Which of 8 crystals of space group P3m1 that contain nitrogen has a density of states near the Fermi level of 0.048 states/eV per atom, within 0.010 states/eV per atom, is determined by calculating the density of states near the Fermi level of one candidate at a time with PW91 in GPAW. Structural relaxation preceded the calculations and was carried out with PBEsol. The table below gives the known mean atomic mass of every candidate.

\begin{tabular}{lr}
\hline
candidate & mean atomic mass (u) \\
\hline
Ga2PN & 46 \\
Al4PN3 & 23 \\
HfWCN & 97 \\
TaWMo2N4 & 77 \\
In4PN3 & 67 \\
AlGaAsN & 46 \\
Ga2AsN & 57 \\
Ga4PN3 & 44 \\
\hline
\end{tabular}

Earlier results for crystals of space group P3m1 that contain nitrogen show that those with a higher mean atomic mass mostly have a higher density of states near the Fermi level. This guides the choice of candidates. Starting with Ga2PN, the calculated density of states near the Fermi level is 0.077 states/eV per atom. Since the value exceeds the target, the search moves to a lower mean atomic mass and takes Ga4PN3 (44 u). Its result is 0.054 states/eV per atom. The result agrees with the target of 0.048 states/eV per atom within the tolerance, and this crystal is therefore the one that was sought.